Here the density of ZnHgTeS (R3m) should come out at 7.0 g/cm³, within 0.1 g/cm³. The unknown is the pressure. We search for it with PBE runs in GPAW. Bear in mind that the runs are limited to 0, 2, 4, 6 and 8 GPa.

At 0 GPa, the starting point, the value is 6.3 g/cm³. The result so far is too low. Physics gives a guide here: pressure raises the density. Following it, we choose 4 GPa and obtain 6.8 g/cm³.

From the last two runs, a linear estimate gives roughly 5.6 GPa. The closest setting we can use is 6 GPa. There the value is 7.0 g/cm³. This meets the target of 7.0 g/cm³. We stop here.

Here are all the runs from this section, listed in the order they were made.

| pressure (GPa) | density (g/cm³) |
|---|---|
| 0 | 6.3 |
| 4 | 6.8 |
| 6 | 7.0 |